Search over the biaxial strain in the (0001) plane for a specified volume per atom in ZrHf (WC type)

This workflow searches for the biaxial strain in the (0001) plane that brings the volume per atom of ZrHf (WC type) to 21.2 Å³ (tolerance 0.1 Å³). Each run is a PBEsol calculation in VASP 6.6.1. Only the settings -4.5, -3, -1.5 and 0 % are available for runs in this workflow.

A first calculation at 0 % returns 22.0 Å³. At this point the result is too high. It is known that stretching a crystal usually gives it more volume, so the search moves to -1.5 %, obtaining 21.6 Å³.

Drawing a straight line through the two most recent points suggests about -3.0 %. The closest setting that can be used is -3 %, yielding 21.2 Å³. As this falls within the tolerance, the search is complete after three runs.

The following table records each of the runs in turn, from first to last.

| strain (%) | volume per atom (Å³) |
|---|---|
| 0 | 22.0 |
| -1.5 | 21.6 |
| -3 | 21.2 |